## Work function across films that contain germanium: finding a suitable candidate

Target: a work function of 3.23 eV, within 0.05 eV. Candidates: 8 films that contain germanium. Method: r2SCAN in the unnamed plane-wave code, one crystal per run.

Previous calculations provide the mean nearest-neighbour distance for every candidate:

| candidate | crystal structure | film | mean nearest-neighbour distance (Å) |
|---|---|---|---|
| NiPtSiGe(010) | P2_1/m | 3.6 Å | 2.2707 |
| Pt2SiGe(010) | P2_1/m | 7.3 Å | 2.3931 |
| Ti2NiIrGe2(100) | Pmn2_1 | 3.9 Å | 2.4285 |
| Hf3CoPd2Ge3(010) | Amm2 | 5.9 Å | 2.5925 |
| CoNiGe2(010) | Pmn2_1 | 5.3 Å | 2.3392 |
| Sc5GeTe4(100) | I4/m | 9.1 Å | 2.7458 |
| TiPdGe(10-10) | P-62m | 7.6 Å | 2.5442 |
| Ni2SiGe(010) | Pmc2_1 | 5.7 Å | 2.2551 |

Earlier results for films that contain germanium show that those with a larger mean nearest-neighbour distance mostly have a smaller work function. We use this to guide the choice of the next candidate.

The calculation for TiPdGe(10-10), our first candidate, returns 4.34 eV. Since the value is too high, the next choice is Sc5GeTe4(100), whose mean nearest-neighbour distance of 2.7458 Å is larger. It yields 3.26 eV. This is close enough to the target, and the search among the candidates ends here after two runs.